The question is which biaxial strain in the (001) plane brings the strain normal to the plane of Ga2HgSe4 (I-4) to −2.19 % within 0.20 %. I calculate this with PBEsol in GPAW. Only the settings -2, -1, +1 and +2 % can be calculated here.

I start at −2 %, which gives 2.25 %. So far the result is too high, and a crystal that is stretched in a plane usually gets thinner across it. I therefore tried +1 % next and got −1.10 %. The last two runs, joined by a straight line, point to about +2.0 %. I take +2 % as the nearest setting and obtain −2.25 %. That is close enough to the target of −2.19 %, and the search ends here.

All runs mentioned so far are summarized below, in the order they were done.

| strain (%) | normal strain (%) |
|---|---|
| −2 | 2.25 |
| 1 | −1.10 |
| 2 | −2.25 |